## Choosing the pressure that gives ScTaO4 (P-4m2) a wanted density

The question is at which pressure the density of ScTaO4 (P-4m2) reaches 8.07 g/cm³, within 0.02 g/cm³. Calculations with LDA in GPAW 26.7.0 answer it. The only settings that can be computed are 0, 2.5, 5, 7.5 and 10 GPa.

The search starts at 0 GPa. The result is 7.98 g/cm³.
The current value is too low. From physics, pressure raises the density. The search therefore moves to 5 GPa. This run gives 8.16 g/cm³.
The last two runs define a straight line. That line meets the target at about 2.5 GPa. The next run is at the nearest available setting, 2.5 GPa, and gives 8.08 g/cm³.
The result falls inside the tolerance. The search is complete.